Which of 15 crystals that contain oxygen has a mean nearest-neighbour distance of 2.00 Å, within 0.02 Å, is examined here with PBE in GPAW, the mean nearest-neighbour distance being calculated for one candidate at a time.

For all candidates the mean atomic mass is available beforehand, as given below.

\begin{tabular}{lr}
\hline
candidate & mean atomic mass (u) \\
\hline
AlGaCu2O4 (P-3m1) & 35.97 \\
CdGe2SnO7 (C2) & 44.40 \\
TiGeO4 (I4\_1md) & 30.75 \\
Sr2SnO4 (I4/mmm) & 51.14 \\
HfTi3O8 (P3m1) & 37.51 \\
SrSn2PbO6 (Amm2) & 62.82 \\
BaAl2PbO6 (R32) & 49.45 \\
Rb2Sn2O5 (P4/mmm) & 54.26 \\
Ba3SiO (Pm-3m) & 91.21 \\
Sr2ZrNbO6 (C2/m) & 45.54 \\
Na3BiO4 (P2/c) & 42.74 \\
MgZnO2 (R3m) & 30.42 \\
Si2CO6 (C2) & 18.24 \\
NaInSO (Pmm2) & 46.47 \\
MgZn3O4 (Pm-3m) & 35.56 \\
\hline
\end{tabular}

In earlier results for crystals that contain oxygen, crystals with a higher mean atomic mass were mostly found to have a larger mean nearest-neighbour distance, and this was taken into account in choosing the next candidate.

For NaInSO, the first crystal calculated, the mean nearest-neighbour distance comes out as 2.27 Å. The result lies above the target. Accordingly, MgZnO2, whose mean atomic mass of 30.42 u is lower, is calculated next and gives 1.99 Å. This crystal is therefore the one that was sought, and the search was concluded after two runs.